### Tuning the band gap of SiPbC2 (R3m) by biaxial strain in the (0001) plane

This section reports on a search for the biaxial strain in the (0001) plane at which SiPbC2 (R3m) attains a band gap of 1.741 eV, with a tolerance of 0.020 eV. All runs use PBE0@PBE in GPAW 26.7.0. Before the present calculations, PBE had been used to relax the crystal structures. Calculations can be carried out only at the following settings: -3, -2, -1 and 0 %.

The initial run was made at 0 % and produced 1.960 eV. The first run used the setting at one end of the range, and its value came out too high. That leaves only the settings on one side, so −1 % is tried next. It gives 1.865 eV. On a straight-line estimate through the last two results, the target lies at about −2.3 %. The next run was therefore made at −2 %, the nearest possible setting, and gave 1.754 eV. This value agrees with the target of 1.741 eV within the tolerance, and the search ends here.